Using r2SCAN in the unnamed code, I searched for the pressure at which the product of resistivity and mean free path of Al (fcc) equals 5.473 ×10⁻¹⁶ Ω m², within a tolerance of 0.010 ×10⁻¹⁶ Ω m². Runs are possible only at the following settings: 0, 3, 6, 9 and 12 GPa.

At 0 GPa, the first calculation gave 5.343 ×10⁻¹⁶ Ω m². 6 GPa was tried next, because the first run, made at the end of the range of settings, gave a value that was too low and left candidates on one side only. It gave 5.408 ×10⁻¹⁶ Ω m². On a straight line through the two latest runs, the target falls at about 12.0 GPa. The run at 12 GPa, the closest available, gave 5.501 ×10⁻¹⁶ Ω m². A linear estimate based on the last two runs gives about 10.2 GPa, so I took the nearest available setting, 9 GPa. It gave 5.448 ×10⁻¹⁶ Ω m². The target of 5.473 ×10⁻¹⁶ Ω m² falls between the results for the neighbouring settings 9 GPa and 12 GPa. Since neither result is within the tolerance, no setting qualifies. The best available is 9 GPa, with 5.448 ×10⁻¹⁶ Ω m², and a linear estimate between the two results gives about 10.4 GPa.